### Finding the biaxial strain in the (010) plane at which Si3SnO8 (C2/m) reaches a set density

For Si3SnO8 (C2/m), the biaxial strain in the (010) plane is sought that brings the density to 4.911 g/cm³, within 0.010 g/cm³, using PET-OMat-S calculations in UPET 0.3.1. Only the settings -2, -1, 0, +1 and +2 % can be computed.

Starting at 0 %, the value is 5.053 g/cm³.
The value so far is too high. Since stretching a crystal usually lowers its density, the next run uses +1 %, which gives 4.980 g/cm³.
By a linear estimate the target lies at about +1.9 %. The run at +2 %, the nearest setting, gives 4.909 g/cm³.
That result meets the target of 4.911 g/cm³ within the tolerance. The search stops after three runs.

All runs described above are listed below in the order they were made.

| strain (%) | density (g/cm³) |
|---|---|
| 0 | 5.053 |
| 1 | 4.980 |
| 2 | 4.909 |